Which of the crystals of space group R3m has the minimum optical phonon frequency we want

Which of these 10 crystals of space group R3m has a minimum optical phonon frequency of 50 cm⁻¹, within 4 cm⁻¹? We'll check them one by one, using PET-OMat-S in UPET. We already know the bulk modulus of each candidate from earlier calculations. Here they are.

| candidate | bulk modulus (GPa) |
|---|---|
| Zn2Cd3SeS4 | 54.83 |
| Ta2Co9W | 231.89 |
| SiGePbC | 70.74 |
| Ti2Al3PtRu4 | 204.00 |
| VAlC2 | 163.69 |
| HfNbSiC | 166.70 |
| LiAuI2 | 21.37 |
| GaIn3Sb2As2 | 42.68 |
| Al2CuAg2 | 96.47 |
| Sc3HfCu8 | 108.08 |

We look at earlier results for crystals of space group R3m. Those with a higher bulk modulus mostly show a higher minimum optical phonon frequency. So we choose with that in mind. For Ti2Al3PtRu4, the minimum optical phonon frequency is 109 cm⁻¹. That's our starting point. That's above the target. We go for a lower bulk modulus: Sc3HfCu8, with 108.08 GPa. Result: 50 cm⁻¹. Good. This is the crystal we wanted.